## Finding the share of In replaced by Ga that sets the density of InP (zinc blende)

For InP (zinc blende), the share of In replaced by Ga is adjusted until the density comes to 4.0 g/cm³, within 0.1 g/cm³. The density is calculated with PET-OMat-S in UPET. Runs are available only at 0, 25, 50, 75 and 100 %.

The search starts at 50 %. The result is 4.3 g/cm³. The value is above the target. The direction is not yet known. A second run at 25 % gives 4.5 g/cm³. The direction was wrong. At 100 %, on the other side, the result is 4.0 g/cm³. The target of 4.0 g/cm³ is reached within the tolerance. The search ends here after three runs.